The biaxial strain in the (0001) plane that gives BN (P6_3/mmc) a chosen band gap

For BN (P6_3/mmc), the aim is to locate the biaxial strain in the (0001) plane at which the band gap equals 3.43 eV within 0.02 eV. The runs below were done with rev-vdW-DF2 in Quantum ESPRESSO 7.5. For this question the available runs cover -2, -1, 0, +1 and +2 % only.

The search begins at 0 %, where the result is 3.52 eV. The result is above what is sought. To learn which way the setting should change, a second calculation is done at +2 %, which gives 3.36 eV.

A straight line through the last two runs reaches the target at about +1.1 %. The nearest available setting is +1 %, which gives 3.44 eV. With this the result falls inside the tolerance, so no further runs are needed.